Goal: a volume per atom of 11.04 Å³ for HfGeO4 (Cmmm), within 0.02 Å³, by choice of biaxial strain in the (010) plane. The runs are done with MACE-MPA-0 in MACE. The calculations can be set up for the following settings and no others: -2.4, -1.6, -0.8 and 0 %.

Starting at 0 % gives 11.20 Å³. So far the result is too high. We know that stretching a crystal usually gives it more volume. This points to −1.6 % as the next setting, which gives 10.88 Å³.

The linear estimate from the last two runs is about −0.80 %. We use the closest setting, −0.8 %, and get 11.04 Å³. The deviation from the target of 11.04 Å³ is within the tolerance, so no further runs are needed.